Target: heat capacity at 300 K of ScNi (CsCl type) equal to 24.15 J/(K·mol of atoms) within 0.08 J/(K·mol of atoms), varying share of Sc replaced by Al. Method PBEsol, code VASP. There are no runs outside 0, 33.3, 66.7 and 100 %, so intermediate settings cannot be checked.

I began at 0 % and got 24.50 J/(K·mol of atoms).

Result of the first run is too high, and it was taken at the outermost setting. The search therefore continues on the only side left, with 66.7 %, giving 23.53 J/(K·mol of atoms).

Fitting a line through the last two results puts the target near 24 %. I ran the nearest setting, 33.3 %: 24.09 J/(K·mol of atoms).

That is within the tolerance of the target, so the search stops here after three runs.

For reference, here are the runs in the sequence they were done.

| share replaced (%) | isobaric heat capacity at 300 K (J/(K·mol of atoms)) |
|---|---|
| 0 | 24.50 |
| 66.7 | 23.53 |
| 33.3 | 24.09 |